The search covers 12 crystals that contain barium and stops at one whose elastic constant C12 is 45.55 GPa, within 2.00 GPa. Calculations use PBE in VASP, one candidate per run. The table below collects the formation energy of all candidates, as obtained in earlier calculations.

| candidate | structure | formation energy (eV/atom) |
|---|---|---|
| BaLiGaF6 | P312 | -3.16 |
| Ba2TaAlO6 | P4/mmm | -2.94 |
| Ba2SrO3 | P-3m1 | -2.54 |
| BaCd2Sb2 | P-3m1 | -0.55 |
| Ba4Se3O | Pm-3m | -2.01 |
| BaCd2P2 | P-3m1 | -0.62 |
| BaCd2As2 | P-3m1 | -0.65 |
| Ba2YbSbO6 | Fm-3m | -2.71 |
| BaMg4Si3 | P4/mmm | -0.28 |
| BaTiAl2O6 | R-3 | -3.00 |
| BaLiPdH3 | P6_3/mmc | -0.44 |
| BaNa2S2 | P-3m1 | -1.49 |

In crystals that contain barium, the elastic constant C12 is mostly lower when the formation energy is higher, as earlier results show. The search uses this trend to pick candidates.

Calculation of BaNa2S2 comes first and gives 20.37 GPa. To raise the result, the search moves to a lower formation energy, choosing Ba2SrO3 (-2.54 eV/atom). Its result is 45.38 GPa. The result is close enough to the target, and the search stops at this crystal.